**A target ionisation energy among single layers that contain chlorine**

Calculations with r2SCAN+rVV10 in VASP are used to find which of 9 single layers that contain chlorine has an ionisation energy of 7.53 eV. Candidates are taken one by one, and a deviation of up to 0.04 eV is accepted. The mean nearest-neighbour distance of each candidate is known from earlier calculations:

```
candidate  mean nearest-neighbour distance (Å)
CrClO                                     2.09
Bi2BrClO2                                 2.58
CrCl3                                     2.34
ScTeCl                                    2.45
GaTeCl                                    2.33
Sc2CCl2                                   2.44
Mg3ICl5                                   2.54
CoCl2                                     2.43
ZrNCl                                     2.34
```

Earlier results for single layers that contain chlorine show that those with a larger mean nearest-neighbour distance mostly have a higher ionisation energy. This guides the choice of the next candidate.

First comes Sc2CCl2, with an ionisation energy of 6.14 eV.

That is too low, so the next candidate has a larger mean nearest-neighbour distance: Bi2BrClO2, with 2.58 Å. It gives 7.59 eV.

A straight line through the last two results puts the target at a mean nearest-neighbour distance of about 2.57 Å. Of the remaining candidates, Mg3ICl5 comes nearest, with 2.54 Å, and gives 7.52 eV.

The target of 7.53 eV is met by Mg3ICl5, at 7.52 eV. That took three runs.